Which of 13 crystals of three elements has a density of 6.90 g/cm³, within 0.20 g/cm³? The density is calculated with MS2 in VASP, one candidate at a time.

The following table lists the mean atomic mass of each candidate, which is already available.

```
candidate	mean atomic mass (u)
SnPbO3 (P4mm)	75
BaRh2P2 (I4/mmm)	81
TiNbN2 (P-6m2)	42
AlAgSe2 (I-42d)	73
GaAlAs2 (P-4m2)	62
MgZrO3 (P4mm)	33
Ca2AsBr (P3m1)	59
Li2GaAu (F-43m)	70
ScIn3N4 (P3m1)	56
La2Br3Cl3 (P-6)	78
ScPt2Sn (Heusler)	138
BaSnO3 (cubic perovskite)	61
ZrPdSn (half-Heusler)	105
```

Earlier results for crystals of three elements show that those with a higher mean atomic mass mostly have a higher density. This trend guides the choice of candidates.

A first calculation for GaAlAs2 gives 4.51 g/cm³. This is too low, so a crystal with a higher mean atomic mass is next: BaRh2P2, with a mean atomic mass of 81 u. It gives 6.89 g/cm³. This crystal satisfies the tolerance and is the one looked for, and the search concludes after two runs.